## Finding the shear strain between [11-20] and [1-100] that gives Al2GaB3N6 (P3m1) a chosen mean nearest-neighbour distance

Calculations with PBEsol in VASP seek the shear strain between [11-20] and [1-100] at which the mean nearest-neighbour distance of Al2GaB3N6 (P3m1) equals 1.656 Å, within 0.001 Å. Calculations are available only at 0, +1.5, +3 and +4.5 %.

The search starts at 0 %. This gives 1.660 Å. A result that is too high at an extreme setting leaves settings on one side only. The search therefore continued with +3 %. This run gave 1.652 Å. A linear estimate from the last two runs puts the target near +1.5 %. The closest setting is +1.5 %, which gives 1.656 Å. At +1.5 %, the result of 1.656 Å meets the target of 1.656 Å. The search ends after three runs.

All runs are given in the following table. They appear in the order in which they were made.

| strain (%) | mean nearest-neighbour distance (Å) |
|---|---|
| 0 | 1.660 |
| 3 | 1.652 |
| 1.5 | 1.656 |